**The biaxial strain in the (0001) plane at which Pb3TeSeS (P3m1) attains a given volume per atom**

A search was made for the biaxial strain in the (0001) plane at which the volume per atom of Pb3TeSeS (P3m1) equals 27.561 Å³ to within 0.040 Å³, using LDA as implemented in GPAW 26.7.0. Calculations are available only at -3, -2, -1 and 0 %, so the search is confined to these settings.

The first calculation, at 0 %, gives 28.045 Å³. It is known that stretching a crystal usually gives it more volume. As the result so far was too high, the search continued with -1 %, yielding 27.802 Å³.

Drawing a straight line through the last two points suggests a setting of about -2.0 %. The calculation at -2 %, the nearest possible value, gives 27.564 Å³. This is close enough to the target of 27.561 Å³, and the search ended after three runs.